Calculations with PBEsol in GPAW were used to determine the pressure at which ZnPb2N2 (I4/mmm) attains a mean nearest-neighbour distance of 2.017 Å, within 0.001 Å. Within this study, runs can be made at 0, 2.5, 5 and 10 GPa and at no other setting.

The first run, at 10 GPa, gives 2.023 Å. 5 GPa was tried next, because the first run, made at the end of the range of settings, gave a value that was too high and left candidates on one side only. It gave 2.017 Å. Since this result is within the tolerance, no further runs were needed. In total, the search took two runs.